## Density of Al7As2P3N2 (Cm) as a function of pressure

Sought here is the pressure at which Al7As2P3N2 (Cm) attains a density of 3.321 g/cm³, within 0.009 g/cm³, as calculated with PET-MAD-S 1.6+D3(BJ) in UPET. For this search, the permitted settings are 0, 1.5, 3 and 6 GPa and no others.

A first run at 0 GPa results in 3.152 g/cm³. It is known that pressure raises the density. As the current value is too low, the next setting is 3 GPa, and it gives 3.243 g/cm³. A straight line through the last two runs reaches the target at about 5.6 GPa. The nearest available setting is 6 GPa, which gives 3.326 g/cm³. The target of 3.321 g/cm³ is met within the tolerance, and no further runs are needed.